Calculations with PET-OMAD-S in UPET 0.3.1, one candidate at a time, are to find which of 12 crystals of space group P-3m1 has a longitudinal speed of sound of 8.44 km/s within 0.20 km/s. The table gives the known mean atomic mass of each candidate.

```json
[
  {"candidate": "Ba3Zn2Cd", "mean atomic mass (u)": 109.2},
  {"candidate": "Mg2AlGaAu4", "mean atomic mass (u)": 116.6},
  {"candidate": "CaMg2N2", "mean atomic mass (u)": 23.3},
  {"candidate": "Ti4AlGaC2", "mean atomic mass (u)": 39.0},
  {"candidate": "HfTaAlC", "mean atomic mass (u)": 99.6},
  {"candidate": "Pb3Te2S", "mean atomic mass (u)": 151.5},
  {"candidate": "ZrTaN2", "mean atomic mass (u)": 75.0},
  {"candidate": "In6Sb5P", "mean atomic mass (u)": 110.7},
  {"candidate": "LiGaS2", "mean atomic mass (u)": 35.2},
  {"candidate": "Zr2TiOs3", "mean atomic mass (u)": 133.5},
  {"candidate": "MgTl2C2", "mean atomic mass (u)": 91.4},
  {"candidate": "Al2Ru3Si", "mean atomic mass (u)": 64.2}
]
```

Since earlier results for crystals of space group P-3m1 mostly pair a higher mean atomic mass with a lower longitudinal speed of sound, the search is steered accordingly.

1. Starting with ZrTaN2, the result is 6.66 km/s.
2. The result is too low, which points to a lower mean atomic mass. The next candidate is therefore Ti4AlGaC2, with a mean atomic mass of 39.0 u, and it gives 7.44 km/s.
3. This result is too low, so a crystal with a lower mean atomic mass is taken next: CaMg2N2, with a mean atomic mass of 23.3 u. It gives 8.46 km/s.

This crystal is therefore the one sought, found after three runs.